**Screening crystals that contain titanium for a specified formation energy**

Which of these 14 crystals that contain titanium reaches a formation energy of −3.358 eV/atom, within 0.100 eV/atom? Candidates are calculated singly with vdW-DF-C09 in SIESTA 5.4.2. The table below lists the mean atomic mass of each candidate, known in advance.

| candidate | structure | mean atomic mass (u) |
|---|---|---|
| Ti2Se3S | P-3m1 | 61 |
| TiWTe2Se2 | P-6m2 | 107 |
| HfTiN2 | Pmmn | 64 |
| TiSiPb2O6 | P4/mmm | 59 |
| La3TiAl2O9 | P4/mmm | 44 |
| Mg2HfTiO6 | Fm-3m | 37 |
| TiNiP2Se6 | C2 | 64 |
| Ba2TiPbO6 | Fm-3m | 63 |
| Ti4AlMo2Sn | R-3m | 66 |
| ZrTiC2 | Pmmn | 41 |
| TiSn2TeSeS4 | Cm | 69 |
| TiO2 | P2_1/c | 27 |
| SrCaTiSnO6 | Pmmm | 39 |
| Ba2SrTi3O9 | Cm | 43 |

Earlier results for crystals that contain titanium show mean atomic mass and formation energy mostly rising together: a higher mean atomic mass, a higher formation energy. The next candidate is chosen accordingly.

Calculating Ti4AlMo2Sn first yields a formation energy of −0.313 eV/atom.

The result is above the target, so we move to a lower mean atomic mass and take TiO2, at 27 u. Result: −3.387 eV/atom.

The search ends here: this crystal is the one sought, after two runs.